At which biaxial strain in the (0001) plane does MoN (P6_3/mmc) reach a mean nearest-neighbour distance of 2.1578 Å, within 0.0020 Å? We determine this by PBE calculations with GPAW. No settings other than -2, -1, 0, +1 and +2 % can be used for a run.

We start at 0 % and obtain 2.1629 Å.

Known from physics: stretching a crystal usually moves its atoms apart. With the current value too high, the search moves to -1 % and obtains 2.1549 Å. The target of 2.1578 Å is enclosed by the results for -1 % and 0 %, two neighbouring settings, but the tolerance is met by neither. The nearer result belongs to -1 % and is 2.1549 Å. If one joins the two results by a straight line, it crosses the target at about -0.6 %.